# Adjusting biaxial strain in the (110) plane to reach a target in-plane stress in V3Co (Pm-3n)

At which biaxial strain in the (110) plane does the in-plane stress of V3Co (Pm-3n) reach -3.69 GPa, within 0.70 GPa? We answer this with calculations using PET-OMat-S in UPET. For this question, the set of allowed settings is fixed: -2, -1, +1 and +2 %.

Run 1 is at +1 % and gives 3.30 GPa. At this point the result is too high. It is known that more stretching needs more tensile stress. Applying this, the next setting is -2 %, and the run gives -7.48 GPa. A straight line through the last two runs reaches the target at about -0.9 %. The nearest available setting is -1 %, and it gives -3.56 GPa. The result meets the target of -3.69 GPa within the tolerance. The search stops here.